### Screening of crystals of space group P-4m2 for a prescribed formation energy

Using MACE and MACE-MPA-0+D3(BJ), the formation energy is calculated for candidates from a set of 10 crystals of space group P-4m2, one at a time, until a value within 0.1000 eV/atom of −1.3642 eV/atom is found. For each candidate, the volume per atom from earlier calculations is as follows.

| candidate | volume per atom (Å³) |
|---|---|
| InAgS2 | 24.29 |
| Al2SbP | 24.01 |
| Al2AsP | 21.37 |
| LaNbO4 | 12.44 |
| HfSnO4 | 11.27 |
| Zr3TiO8 | 11.16 |
| ScNbO4 | 10.63 |
| HfTiO4 | 10.44 |
| YNbO4 | 11.54 |
| GaInSb2 | 31.63 |

Selection rule, valid for crystals of space group P-4m2: a larger volume per atom mostly indicates a higher formation energy, according to earlier results.

1. The search begins with ScNbO4, which gives −3.1033 eV/atom.
2. To raise the result, Al2AsP is chosen, whose volume per atom is larger (21.37 Å³). Its value is −0.5004 eV/atom.
3. Above target. Selecting a smaller volume per atom: LaNbO4, volume per atom 12.44 Å³, result −2.9924 eV/atom.

Search terminated without result. From the results so far and the search rule, the sought crystal should have a volume per atom between 12.44 Å³ and 21.37 Å³. None of the untried candidates falls in this interval. Closest value obtained: −0.5004 eV/atom, for Al2AsP.